### Finding a desired volume per atom among crystals of three elements

We search 15 crystals of three elements for a volume per atom of 14.167 Å³. The tolerance is 0.400 Å³. Candidates are calculated one after the other with MS-B86bl in VASP.

Below, each candidate appears with its known mean atomic mass.

```
candidate,structure,mean atomic mass (u)
GaCuSe2,I-42d,73
BaNbO3,cubic perovskite,56
SiSn6O8,F-43m,58
SrAuAs,P6_3/mmc,120
LiNbSe3,R3c,67
NiPd3Si8,Pm-3m,50
Ga4AsN3,P-43m,49
CoPd3Si8,Pm-3m,50
La3YN4,Pm-3m,70
Ga6SbP5,P3m1,58
RbCdF3,cubic perovskite,51
CsCdF3,cubic perovskite,60
BaPbO3,cubic perovskite,79
In4Bi3Sb,I4mm,151
KCdF3,cubic perovskite,42
```

Among crystals of three elements, those with a higher mean atomic mass mostly have a larger volume per atom, according to earlier results. The search uses this trend.

A first calculation, for RbCdF3, gives 18.517 Å³. Too high, so a crystal with a lower mean atomic mass is tried: Ga4AsN3, at 49 u, which gives 14.089 Å³. The result is close enough to 14.167 Å³, so this is the crystal looked for.